The density of BaHfAl6Ni4 (P6/mmm) depends on the biaxial strain in the (0001) plane. We look for the setting that gives 6.162 g/cm³, within 0.020 g/cm³. Each run uses SevenNet-0 in SevenNet. Our data set gives results at -2.4, -1.2, 0, +1.2 and +2.4 % only.

We start at +1.2 %. The result is 5.962 g/cm³. Our current result is too low. Because stretching a crystal usually lowers its density, we choose -1.2 % next. That run gives 6.148 g/cm³. The search ends here. -1.2 % gives 6.148 g/cm³, which meets the target of 6.162 g/cm³.